For Bi2Sb2Te3Se3 (Cm), the share of Sb replaced by As is sought at which the volume per atom comes to 27.73 Å³ (within 0.10 Å³). The runs use PET-OMat-S+D3(BJ) in UPET 0.3.1. Runs are possible only at the following settings: 0, 25, 50, 75 and 100 %.

The first run, at 75 %, gives 28.32 Å³. The result exceeds the target. A second run, at 100 %, shows the direction and gives 27.76 Å³. That is within the tolerance. The search stops here, after two runs.